The aim is to find, among 8 crystals that contain nitrogen, one with a band gap of 1.684 eV, within 0.090 eV. Candidates are calculated one after the other with PBE in CP2K 2026.2.

Previous calculations provide the following mean nearest-neighbour distance for the candidates.

```
candidate  structure  mean nearest-neighbour distance (Å)
Ti2N          rutile                                 2.08
AlGaIn2N4         Pc                                 2.00
GaAlN2         P-6m2                                 1.92
Y2ScAl2N5        R3m                                 2.03
TiTaN2           P-6                                 2.06
AlGaN2O8          C2                                 1.46
HfMoCN          P3m1                                 2.22
Y2Al3N5         Immm                                 2.14
```

Earlier results for crystals that contain nitrogen show that those with a larger mean nearest-neighbour distance mostly have a smaller band gap. This guides the choice of candidates.

For Ti2N, the first candidate, the band gap is 0.000 eV. The result falls short of the target. Next comes GaAlN2, whose mean nearest-neighbour distance is smaller at 1.92 Å. Result: 1.625 eV. This crystal is the one sought, and the search stops after two runs.